A crystal with a chosen ionisation energy among films with (0001) faces

We search 8 films with (0001) faces for an ionisation energy of 5.34 eV, within 0.08 eV, calculating one candidate at a time with PBE+D3(BJ) in CP2K. The candidates and their band gaps, as found in earlier calculations, are these:

```json
[
  {"candidate": "GeO2(0001)", "crystal structure": "P3_221", "film": "5.7 Å", "band gap (eV)": 1.943},
  {"candidate": "In2O3(0001)", "crystal structure": "R-3c", "film": "7.3 Å", "band gap (eV)": 1.486},
  {"candidate": "SiO2(0001)", "crystal structure": "P3_221", "film": "5.5 Å", "band gap (eV)": 3.686},
  {"candidate": "Si3N4(0001)", "crystal structure": "P6_3/m", "film": "5.9 Å", "band gap (eV)": 2.534},
  {"candidate": "Ge3N4(0001)", "crystal structure": "P6_3/m", "film": "6.2 Å", "band gap (eV)": 1.036},
  {"candidate": "AlGaO3(0001)", "crystal structure": "R-3", "film": "8.8 Å", "band gap (eV)": 3.526},
  {"candidate": "SnO2(0001)", "crystal structure": "P3_121", "film": "10.4 Å", "band gap (eV)": 1.539},
  {"candidate": "Te(0001)", "crystal structure": "P3_121", "film": "11.9 Å", "band gap (eV)": 0.266}
]
```

The choice of candidate follows a pattern seen earlier for films with (0001) faces. Where the band gap is larger, the ionisation energy is mostly higher as well. The calculation for SiO2(0001), the first candidate, gives 8.51 eV. The result is above the target. We turn to Te(0001), whose band gap is smaller at 0.266 eV, and obtain 5.30 eV. That settles the search: this crystal is the one wanted.